Search among crystals that contain aluminium for a target formation energy

Starting from 13 crystals that contain aluminium, candidates were calculated one by one with r2SCAN in VASP 6.6.1 to find one with a formation energy of −1.7203 eV/atom, within 0.1000 eV/atom. Each candidate's mean atomic mass was known beforehand, as listed here.

\begin{tabular}{lr}
\hline
candidate & mean atomic mass (u) \\
\hline
GaAl3As4 (Pmm2) & 56.3 \\
AlGaInBiSb4 (Aem2) & 113.4 \\
Al2TeO2 (I4/mmm) & 42.7 \\
KHf2AlO6 (Amm2) & 51.9 \\
AlAg2Pd (F-43m) & 87.3 \\
ScAl2InN4 (P2/m) & 33.7 \\
YAl4Ga3N8 (Cm) & 32.4 \\
Al2In4B2Sb7As (Amm2) & 91.4 \\
HfAl2PbO6 (I-42m) & 53.6 \\
TiTaAl5W (P4/mmm) & 68.4 \\
Al2In4SbN5 (Cm) & 58.8 \\
Al3Cu2Ru (Fmm2) & 51.5 \\
AlN (R3m) & 20.5 \\
\hline
\end{tabular}

Candidates were chosen using a trend seen in earlier results for crystals that contain aluminium, where a higher mean atomic mass mostly came with a higher formation energy. Al2In4B2Sb7As was taken as the first candidate. Its formation energy was 0.0045 eV/atom. Since the value was too high, Al3Cu2Ru was calculated next, as its mean atomic mass of 51.5 u was lower. The result was −0.2162 eV/atom. This was too high, so a crystal with a lower mean atomic mass came next: AlN, with a mean atomic mass of 20.5 u. It gave −1.6774 eV/atom. This was the crystal that had been looked for, and the search ended after three runs.